This search uses PET-OMAD-S+D3(BJ) in UPET 0.3.1 to find the biaxial strain in the (100) plane at which ZrHf3O8 (Amm2) reaches a density of 9.657 g/cm³ within 0.010 g/cm³. Runs were not possible at arbitrary settings. We could use -0.8, 0, +0.8 and +1.6 % and no others.

To start, we try 0 %, which gives 9.751 g/cm³.

The result so far is too high. Since stretching a crystal usually lowers its density, the next setting should lie on the side that corrects this, so we ran +1.6 %, which gave 9.552 g/cm³.

A straight line through the last two runs reaches the target at about +0.76 %. The nearest available setting is +0.8 %, which gives 9.650 g/cm³.

The value is within the tolerance, which completes the search after three runs.